I look among 9 crystals of space group Fm-3m for one with a formation energy of -2.2378 eV/atom within 0.1000 eV/atom, calculating each candidate in turn with HSE06 in the unnamed code.

I already have the mean atomic mass for every candidate, as listed here.

| candidate | mean atomic mass (u) |
|---|---|
| CaHfF6 | 41.6 |
| NbMo3 | 95.2 |
| Sr2ScRuO6 | 41.7 |
| BaSrGe2O6 | 46.6 |
| CaSnF6 | 34.1 |
| CaTiF6 | 25.2 |
| CaZrF6 | 30.7 |
| BaMnF6 | 38.3 |
| Ti6AlSnC2 | 45.7 |

Among crystals of space group Fm-3m, those with a higher mean atomic mass have mostly shown a higher formation energy in earlier results. I relied on this when selecting candidates.

For Sr2ScRuO6, the first candidate, I get -2.5805 eV/atom. Too low, so next comes BaSrGe2O6 with a higher mean atomic mass of 46.6 u, giving -2.1901 eV/atom. With this result, the search is complete. This is the crystal I was after.